## The biaxial strain in the (100) plane at which ScAl2Ga2InN6 (Cm) attains a prescribed mean nearest-neighbour distance

This search seeks the biaxial strain in the (100) plane for which the mean nearest-neighbour distance of ScAl2Ga2InN6 (Cm) equals 1.941 Å within 0.001 Å. All runs are PBEsol calculations in VASP 6.6.1. Only the settings -0.5, 0, +0.5 and +1 % are available for calculation.

The first run, at 0 %, gives 1.944 Å. The search has so far given a value that is too high. We used the fact that stretching a crystal usually moves its atoms apart to choose the next setting. That setting is −0.5 %. The result is 1.942 Å. This result matches the target of 1.941 Å within the tolerance. The search ends here, after two runs.